## Search among crystals of space group C2/m that contain oxygen for a crystal with the wanted minimum direct gap

Runs with optB88-vdW in VASP 6.6.1 are made on 9 crystals of space group C2/m that contain oxygen, one candidate at a time, to find one with a minimum direct gap of 1.1 eV to within 0.1 eV. The geometries used here come from an earlier relaxation with r2SCAN.

Known values of mean atomic mass for all candidates:

\begin{tabular}{lr}
\hline
candidate & mean atomic mass (u) \\
\hline
Y2Si2O7 & 31 \\
Sc2Si2O7 & 23 \\
HfSn3O8 & 55 \\
GeSn3O8 & 46 \\
AlWO4 & 46 \\
SiSn3O8 & 43 \\
V2ZnO6 & 29 \\
Al2Ga2SiO8 & 27 \\
Al2Ga2SnO8 & 34 \\
\hline
\end{tabular}

Previous results suggest that, for crystals of space group C2/m that contain oxygen, the minimum direct gap is mostly smaller where the mean atomic mass is higher. Candidates are picked with this in mind. We begin with Sc2Si2O7. Its minimum direct gap is calculated as 4.6 eV. As the result is above the target, the next candidate should have a higher mean atomic mass. GeSn3O8, at 46 u, comes out at 1.1 eV. This crystal meets the target of 1.1 eV, so no further candidates need checking.